At which strain along [0001] under uniaxial stress the mean nearest-neighbour distance of GaInAsN (P3m1) comes to 2.1590 Å, within 0.0006 Å, is settled here by calculations with PBE+D3(BJ) in CP2K. Only the settings 0, +1, +2 and +3 % were available for the runs.

A first run is made at +1 % and gives 2.1547 Å. It is known that stretching a crystal usually moves its atoms apart. With the present value too low, the next run therefore uses +3 %, which yields 2.1622 Å. Drawing a straight line through the last two results puts the target at about +2.1 %, so the next run is at +2 %, the nearest setting available. It gives 2.1586 Å. Since this result is close enough to the target of 2.1590 Å, the search ends.

The complete set of runs, arranged in the order in which they were made, is given in the table that follows.

| strain (%) | mean nearest-neighbour distance (Å) |
|---|---|
| 1 | 2.1547 |
| 3 | 2.1622 |
| 2 | 2.1586 |